For LiAlO2 (R-3m), the volume per atom depends on the strain along [0001] under uniaxial stress. We look for the setting that gives 8.33 Å³, within 0.01 Å³, using PET-OMat-S in UPET. Only a fixed set of settings can be run: -0.5, 0, +0.5 and +1 %.

The first run, at -0.5 %, gives 8.22 Å³. Here the result is too low. Since stretching a crystal usually gives it more volume, we can tell where to look rather than guess. The next run uses 0 %, and it yields 8.26 Å³. From the last two points, a straight line predicts the target at roughly +0.88 %. At +1 %, the nearest available setting, we get 8.33 Å³. We are now within the tolerance, and the search is complete.